Question: which biaxial strain in the (0001) plane gives C (R-3m) a density of 2.495 g/cm³, within 0.010 g/cm³? It is answered by runs with vdW-DF3-opt2 in Quantum ESPRESSO 7.5. Only the following settings are available: -3.6, -2.4, -1.2 and 0 %.

The first run, at 0 %, gives 2.304 g/cm³. Known from physics: stretching a crystal usually lowers its density. With the current value too low, the search moves to -1.2 % and obtains 2.366 g/cm³. The straight line through the last two points meets the target near -3.7 %. Next, then, is -3.6 %, with 2.498 g/cm³. Here the result meets the target of 2.495 g/cm³ within the tolerance, and the search is finished.

Below is a summary of all runs, kept in the order in which they were performed.

```
strain (%),density (g/cm³)
0,2.304
-1.2,2.366
-3.6,2.498
```